For CuSe (P6_3/mmc), I searched for the biaxial strain in the (0001) plane that sets its density to 5.81 g/cm³, within 0.01 g/cm³, using r2SCAN in VASP 6.6.1. I could only run the calculations at -0.75, 0, +0.75 and +1.5 %, so the answer has to come from those settings.

My first run, at 0 %, gives 5.95 g/cm³.

So far the value was too high. It is well established that stretching a crystal usually lowers its density, so the next setting to try was +1.5 %, and it gave 5.81 g/cm³. This is within the tolerance, so the search is over.